This search goes through 14 crystals of four elements looking for a maximum zone-centre phonon frequency without LO shift of 656.53 cm⁻¹ (tolerance 30.00 cm⁻¹). Each candidate is calculated on its own, using PET-MAD-S 1.6 in UPET. Each candidate's volume per atom is known from previous calculations and listed below.

| candidate | structure | volume per atom (Å³) |
|---|---|---|
| Cs2CdHgCl6 | Fm-3m | 29.7 |
| GaSbTe2Se | Imm2 | 27.2 |
| Na2InBr2Cl | P3m1 | 28.0 |
| Al4SbAs2P | Pm | 23.8 |
| VSnPbC | Pmm2 | 23.1 |
| VInPb2O6 | Amm2 | 14.3 |
| Y2Sc5GaN8 | P4/mmm | 12.0 |
| InHgAsS3 | Cc | 25.4 |
| TaNbMo2Si4 | Pmmm | 15.0 |
| HfMoH2O6 | R-3 | 9.0 |
| TaNbSbAs | Cm | 19.3 |
| CsZrCuN2 | P-4m2 | 19.9 |
| Ti2NbVSi8 | C222 | 13.7 |
| InTlPN | R3m | 21.1 |

In earlier results for crystals of four elements, those with a larger volume per atom mostly showed a lower maximum zone-centre phonon frequency without LO shift. So we lean on the volume per atom when choosing.

Starting with Ti2NbVSi8: 434.44 cm⁻¹. Too low, so we chose HfMoH2O6, with a smaller volume per atom of 9.0 Å³. It gives 1310.42 cm⁻¹. The linear estimate points to a volume per atom of about 12.5 Å³. Closest among the rest is Y2Sc5GaN8, with 12.0 Å³. Result: 642.12 cm⁻¹. So this crystal is the one the search was after. Done after three runs.